The aim was a lattice parameter a of 3.3133 Å for Ta (bcc), with a tolerance of 0.0020 Å, reached by varying the pressure. All runs were done in LAMMPS at the spline MEAM level. Runs were available for 0, 2, 4, 6 and 8 GPa, and only for these.

The run at 4 GPa came first and yielded 3.3010 Å.

The value so far was too low. Because pressure usually shortens the lattice parameters, the next run used 0 GPa, which gave 3.3234 Å.

The straight line through the last two points crossed the target at about 1.8 GPa. At 2 GPa, the nearest setting, the result was 3.3122 Å.

This was within the tolerance, and the search ended after three runs.